Among 13 crystals of space group Pm, the target is a bulk modulus of 226.4 GPa to within 7.0 GPa. Calculations use MACE-MPA-0 in MACE and treat one candidate at a time.

Earlier calculations give the mean nearest-neighbour distance of each candidate, listed below.

| candidate | mean nearest-neighbour distance (Å) |
|---|---|
| ZrPt7Si8 | 2.45 |
| Al4In4SbAs7 | 2.54 |
| Al2GaInSb4 | 2.70 |
| Cd3Ni2AgPtSn3 | 2.69 |
| Ti2V2Si3Ge | 2.45 |
| Co2Pd2Si3Ge | 2.32 |
| CoNi5PdIrSi8 | 2.30 |
| Al2GaIn2As2P3 | 2.46 |
| NiPdSi2 | 2.35 |
| ZrTa2CN2 | 2.10 |
| Cd2SeSO8 | 1.70 |
| Co2NiPdGe4 | 2.38 |
| Al3InSb2P2 | 2.49 |

For crystals of space group Pm, earlier results indicate that the bulk modulus is mostly lower where the mean nearest-neighbour distance is larger. The choice of candidates follows this trend.

The search begins with Cd3Ni2AgPtSn3, which gives 76.0 GPa. Since the value is below the target, the next candidate has a smaller mean nearest-neighbour distance: CoNi5PdIrSi8 at 2.30 Å, giving 164.1 GPa. The last two results, on a straight line, place the target near a mean nearest-neighbour distance of 2.02 Å. We take ZrTa2CN2, the closest of the rest at 2.10 Å, and obtain 244.6 GPa. Based on the results so far and the search rule, the wanted crystal should have a mean nearest-neighbour distance between 2.10 Å and 2.30 Å. None of the untried candidates lies in this range. The closest result was that of ZrTa2CN2, at 244.6 GPa.